The question here is at which biaxial strain in the (001) plane the density of AlCo2CuO4 (C2/m) comes to 5.873 g/cm³, to within 0.009 g/cm³. Calculations with PET-OMAD-S in UPET are used to find it. Keep in mind that runs are possible at -1.5, -0.75, 0, +0.75 and +1.5 % and at no other settings.

We begin at 0 %, which gives 5.777 g/cm³.

We know that stretching a crystal usually lowers its density. With the current value too low, this points to −0.75 % as the next setting, and the run there gives 5.821 g/cm³.

Fitting a straight line to the last two points, we expect the target at roughly −1.64 %. The closest available choice, −1.5 %, yields 5.867 g/cm³.

The result is within the tolerance of the target value, so no further runs are needed. In total the search took three runs.

Let us collect the runs from this section in one table, keeping the order in which they were done.

```json
[
  {"strain (%)": 0, "density (g/cm³)": 5.777},
  {"strain (%)": -0.75, "density (g/cm³)": 5.821},
  {"strain (%)": -1.5, "density (g/cm³)": 5.867}
]
```